The volume per atom of Al2InAs2P (I-4m2) should come to 24.71 Å³ (tolerance 0.03 Å³). The biaxial strain in the (001) plane is varied, and each setting is calculated with PET-OMat-S in UPET. Calculations are limited to -0.75, 0, +0.75 and +1.5 %.

The first setting tried is 0 %, which gives 24.37 Å³. So far the value is too low. Known from physics: stretching a crystal usually gives it more volume. Next run uses +1.5 % and gives 24.70 Å³. Done after two runs. The setting +1.5 % gives 24.70 Å³.